**The effective hole mass of crystals of two elements and the search for a target value**

I wanted to find out which of 10 crystals of two elements had an effective hole mass of 0.173 mₑ, within 0.030 mₑ. The candidates were calculated one at a time with rev-vdW-DF2 in VASP 6.6.1.

For each candidate, the minimum direct gap was known from earlier calculations. The values were as follows.

\begin{tabular}{lr}
\hline
candidate & minimum direct gap (eV) \\
\hline
GaSe (P6\_3mc) & 0.67 \\
SnO (Cmce) & 1.67 \\
MoS3 (Pnma) & 0.93 \\
AsS (C2/c) & 1.47 \\
InSe (C2/m) & 1.02 \\
GeO (Pnma) & 1.66 \\
ZrS2 (P6\_3mc) & 1.48 \\
GeO (Cmc2\_1) & 2.26 \\
BN (Fmm2) & 4.50 \\
BaS (rock salt) & 2.22 \\
\hline
\end{tabular}

For crystals of two elements, earlier results had shown that a larger minimum direct gap mostly went with a larger effective hole mass. The next candidate was chosen with this in mind.

The search began with SnO. Its effective hole mass came out as 0.882 mₑ. Because the result was too high, the search turned to a smaller minimum direct gap. GaSe, with a minimum direct gap of 0.67 eV, gave 0.191 mₑ. This crystal was therefore the one sought, found after two runs.